We search 10 crystals of space group Imm2 for a maximum zone-centre phonon frequency without LO shift of 522.8 cm⁻¹, allowing 20.0 cm⁻¹. One candidate at a time is calculated with SevenNet-0 in SevenNet. From earlier calculations, the candidates have the following mean nearest-neighbour distances:

```
candidate,mean nearest-neighbour distance (Å)
YScInN3,2.32
Ga2InSb3,2.73
Mg3Te2Se,2.67
VW3Si7Ge,2.58
Ti4WCN4,2.12
Sc2GaIn2N5,2.24
SrTi2PbO6,2.03
SrHfGa2O6,2.01
SiGe5,2.44
ScTa2FeO8,1.99
```

Earlier results for crystals of space group Imm2 show that those with a larger mean nearest-neighbour distance mostly have a lower maximum zone-centre phonon frequency without LO shift. This guides the choice of the next candidate. We start with SiGe5 and obtain 306.4 cm⁻¹. The result is too low. With a smaller mean nearest-neighbour distance of 2.24 Å, Sc2GaIn2N5 is next and gives 548.2 cm⁻¹. Joining the last two results by a straight line gives a mean nearest-neighbour distance of about 2.26 Å. Among those left, YScInN3, at 2.32 Å, is nearest. Its result is 515.1 cm⁻¹. That meets the tolerance. The search ends here after three runs.